# Searching crystals of four elements for a set minimum direct gap

The task was to find, among 14 crystals of four elements, one whose minimum direct gap was 2.6 eV within 0.1 eV. Candidates were calculated one at a time with r2SCAN+D4 in VASP 6.6.1. All structures had first been relaxed with PBE+D3(BJ).

The known mean atomic mass of all candidates is given below.

| candidate | structure | mean atomic mass (u) |
|---|---|---|
| GaIn3Se3S | Cm | 85.4 |
| InSb3Se3S3 | R3m | 81.3 |
| BiSbTeSe2 | R3m | 123.3 |
| InBi2SbTe6 | Pm | 142.0 |
| Li2Be2CS | P4mm | 12.7 |
| Sb2TeSeS | R3m | 96.4 |
| InBiTeSe2 | R3m | 121.9 |
| AlGa2InSe4 | P3m1 | 74.6 |
| GaInSeS | Pm | 73.9 |
| Cs2Na2Br2O | I4/mmm | 69.7 |
| BiSbTe2Se | P2_1/m | 133.0 |
| GaBiTeSe2 | R3m | 112.8 |
| Sb4Te4SeS | Pm | 110.8 |
| In3TeSeS | Cm | 97.2 |

For crystals of four elements, a higher mean atomic mass had mostly come with a smaller minimum direct gap in earlier results, so the search followed that trend.

We started with GaIn3Se3S, which gave 0.9 eV.

Too low: the next choice was Li2Be2CS, whose mean atomic mass was lower at 12.7 u. The result was 2.6 eV.

This crystal was the one sought, which ended the search.